This example shows how to search 13 crystals of space group P2/m that contain nitrogen for a maximum zone-centre phonon frequency without LO shift of 610.4 cm⁻¹, to within 5.0 cm⁻¹, by calculating the maximum zone-centre phonon frequency without LO shift of one candidate at a time with PBEsol in VASP.

Here is the volume per atom of each candidate, as found in earlier calculations.

```
candidate   volume per atom (Å³)
Y3Sc2InN6                  13.01
Al2GaInN4                   9.68
Y2AlInN4                   12.39
Sc2AlGa3N6                  9.90
ScGaInBN4                  12.76
Y2ScInN4                   13.09
LuSc2InN4                  12.03
YSc2AlN4                   11.41
YScAl2N4                   10.54
Y2AlGaN4                   11.55
LuScIn2N4                  12.38
Y2ScAlN4                   12.08
ScAlGaInN4                 10.39
```

In earlier results for crystals of space group P2/m that contain nitrogen, the volume per atom and the maximum zone-centre phonon frequency without LO shift mostly move in opposite directions, with a larger volume per atom going with a lower maximum zone-centre phonon frequency without LO shift. This tells us which candidate to pick.

The search starts with Al2GaInN4, for which we obtain 689.8 cm⁻¹. The result is above the target, so the next candidate should have a larger volume per atom. We choose Sc2AlGa3N6, with 9.90 Å³, and get 707.7 cm⁻¹. The result for Sc2AlGa3N6 has moved away from the target, against the rule of thumb, so volume per atom is not all that counts. We carry on with the search. Since the value is too high, we look for a larger volume per atom. ScAlGaInN4 has 10.39 Å³, and its result is 637.2 cm⁻¹. Fitting a straight line to the last two results, we expect the target near a volume per atom of 10.58 Å³. We try YScAl2N4, the nearest remaining candidate at 10.54 Å³, and get 676.1 cm⁻¹. With YScAl2N4, we have moved away from the target despite the rule of thumb. The volume per atom alone does not decide the result, and we carry on searching. Since the value is too high, we look for a larger volume per atom. Y2AlGaN4 has 11.55 Å³, and its result is 608.7 cm⁻¹. The result is near enough to 610.4 cm⁻¹, and this crystal is the one we wanted.